The question is at which biaxial strain in the (001) plane the volume per atom of BaFe2S4 (I4/m) reaches 23.490 Å³, within 0.050 Å³. Calculations with r2SCAN in VASP 6.6.1 answer it. Calculations can be performed at 0, +0.8, +1.6 and +2.4 % and at no other setting.

At 0 %, the first run gives 22.857 Å³. The current value is too low. It is known that stretching a crystal usually gives it more volume. The next setting is chosen on that basis. The run uses +1.6 %. It gives 23.514 Å³. The condition is fulfilled. No further runs are needed.